# Choosing the share of Se replaced by S that gives CdCu2SnSe4 (I-42m) a target formation energy

We want the share of Se replaced by S that brings the formation energy of CdCu2SnSe4 (I-42m) to −0.54 eV/atom, with a tolerance of 0.01 eV/atom. To find it, we run calculations with r2SCAN in the unnamed plane-wave code at several settings. Keep in mind that results can be obtained for 0, 25, 50, 75 and 100 % only, so those are the settings we can check.

Our first try is at 25 %, and it comes out at −0.47 eV/atom. We are above the target and need a second point to find the direction. At 75 %, the result is −0.52 eV/atom. Using a linear estimate through the last two points gives about 95 %. The nearest setting is 100 %, and there the value is −0.55 eV/atom. We are within the tolerance now, and the search stops.